Pressure and the lattice parameter c of AlGa3O6 (Cm)

The pressure is sought at which the lattice parameter c of AlGa3O6 (Cm) comes to 5.8836 Å, to within 0.0060 Å. Runs use GFN1-xTB with tblite. The entries for this crystal cover 0, 2, 4 and 8 GPa and no other settings.

Starting at 0 GPa, the run gives 5.9160 Å. So far the value is too high. It is known that pressure usually shortens the lattice parameters. Accordingly 4 GPa is tried next and yields 5.8492 Å. By linear estimate from the last two runs, the target lies near 1.9 GPa. The run at 2 GPa, the closest setting available, gives 5.8807 Å. The result lies within the tolerance, and the search stops here.